Goal: find among 13 point defects in crystals that contain selenium a crystal whose change in volume per atom is -0.748 %, within 0.100 %. Each candidate was calculated separately with PBE+D3(BJ) in GPAW.

Earlier calculations had given the distance to the site's neighbours for every candidate, as shown in the following table.

```
candidate    crystal structure                      defect  mean distance to neighbours (Å)
TaSe2                 P6_3/mmc   S-doped, cell of 24 atoms                            2.455
Pt2Se3S                   P3m1                     8.33% I                            2.700
WMo3Se2S6                 P3m1                       25% N                            2.047
ZrSn3Se8                 P-3m1                     6.25% I                            3.045
Ga6In2TeSe7               P3m1                    16.7% Sn                            2.847
Ga2In2TeSe3               P3m1  Sn-doped, cell of 32 atoms                            2.760
TiSn2Se6                 P-3m1  Bi-doped, cell of 36 atoms                            2.821
TiSnSe4                  P-3m1                    6.25% Bi                            3.081
MoSeS                     P3m1                       25% V                            2.366
TaMoSe2S2                P-6m2   V-doped, cell of 24 atoms                            2.483
VMoSe2S2                  P3m1   P-doped, cell of 24 atoms                            2.408
GaIn3Se4                  P3m1  Sn-doped, cell of 32 atoms                            2.754
TaWSe2S2                  P3m1  Bi-doped, cell of 36 atoms                            2.782
```

Earlier results had shown that, for point defects in crystals that contain selenium, the distance to the site's neighbours and change in volume per atom mostly rise together, a larger distance to the site's neighbours going with a larger change in volume per atom. This informed the choice.

For WMo3Se2S6 with 25% N, the first candidate, the result was -3.055 %. Since the result was too low, we chose P-doped VMoSe2S2, with a larger distance to the site's neighbours (2.408 Å). Its result was -0.806 %. This was the crystal we were looking for, so the search ended after two runs.